### Matching a required elastic constant C33 among crystals that contain rubidium

The search covers 9 crystals that contain rubidium for an elastic constant C33 of 62 GPa ± 10 GPa. Each candidate is calculated separately with MACE-MPA-0 in MACE 0.3.16. Earlier calculations give the mean nearest-neighbour distance for each candidate:

```json
[
  {"candidate": "RbMnCuN2 (P-4m2)", "mean nearest-neighbour distance (Å)": 2.1799},
  {"candidate": "RbLuAsI (R3m)", "mean nearest-neighbour distance (Å)": 3.0650},
  {"candidate": "RbRu2BiO6 (P4/mmm)", "mean nearest-neighbour distance (Å)": 2.1396},
  {"candidate": "RbScSiO4 (P6_3)", "mean nearest-neighbour distance (Å)": 1.8923},
  {"candidate": "RbScCdN2 (P-4m2)", "mean nearest-neighbour distance (Å)": 2.4223},
  {"candidate": "RbGaSiO4 (P6_3)", "mean nearest-neighbour distance (Å)": 1.8754},
  {"candidate": "RbHf2InO6 (P4/mmm)", "mean nearest-neighbour distance (Å)": 2.1675},
  {"candidate": "RbAg3O2 (P-3m1)", "mean nearest-neighbour distance (Å)": 2.3430},
  {"candidate": "Rb3I2Br (P-3m1)", "mean nearest-neighbour distance (Å)": 3.6219}
]
```

Earlier results for crystals that contain rubidium mostly pair a larger mean nearest-neighbour distance with a lower elastic constant C33. The next candidate is chosen on that basis.

Starting with RbScSiO4, the calculated elastic constant C33 is 91 GPa. The result is above target. Next is RbRu2BiO6, with a larger mean nearest-neighbour distance of 2.1396 Å, giving 311 GPa. The result for RbRu2BiO6 moved away from the target, against the rule of thumb. Mean nearest-neighbour distance is not the only factor. Rb3I2Br follows, chosen for its larger mean nearest-neighbour distance of 3.6219 Å. Result: 15 GPa. To raise the value, RbScCdN2 (mean nearest-neighbour distance 2.4223 Å, so smaller) is tried: 61 GPa. The target is met within the tolerance, and this crystal ends the search.